## Selection of a crystal with a given defect formation energy from a set of point defects in crystals that contain antimony

A defect formation energy of 0.9 eV, within 0.2 eV, is sought among 9 point defects in crystals that contain antimony. For this purpose, the candidates are calculated individually with GPAW at the PBEsol level.

The outward shift of the neighbours of each candidate, known from earlier calculations, is listed in the following table.

| candidate | crystal structure | defect | mean outward shift of neighbours (Å) |
|---|---|---|---|
| LaPtSb | half-Heusler | La vacancy, cell of 23 atoms | -0.07 |
| ScSbTe2Se | – | Se-on-Sb antisite, sheet, cell of 35 atoms | 0.23 |
| ScBiSb2Te6 | – | Te vacancy (site 3 of 6), sheet, cell of 19 atoms | -0.06 |
| AlIn2SbP2 | Imm2 | P vacancy (next to 2 Al and 2 In), cell of 29 atoms | -0.31 |
| GaSb | I-4m2 | Ga vacancy, +3% biaxial strain in the (001) plane, cell of 31 atoms | -0.31 |
| BiSbSe3 | – | Sb-on-Se antisite (next to 3 Sb), sheet, cell of 35 atoms | -0.06 |
| Bi2Sb2Te3Se3 | – | Se vacancy (site 2 of 3), sheet, cell of 19 atoms | -0.05 |
| Nb6BiSb | Pm-3 | Sb vacancy, cell of 31 atoms | -0.03 |
| B3SbAs2 | P3m1 | Sb-on-As antisite (site 1 of 2), cell of 24 atoms | 0.11 |

Candidates were chosen with reference to earlier results for point defects in crystals that contain antimony, which show that a larger outward shift of the neighbours mostly goes with a lower defect formation energy.

The first candidate is the La vacancy in LaPtSb, for which a defect formation energy of 5.4 eV is obtained.

As the value exceeds the target, a candidate with a larger outward shift of the neighbours is chosen, namely the Se-on-Sb antisite in ScSbTe2Se (0.23 Å), which yields 1.0 eV.

The Se-on-Sb antisite in ScSbTe2Se meets the target with 1.0 eV, after two runs.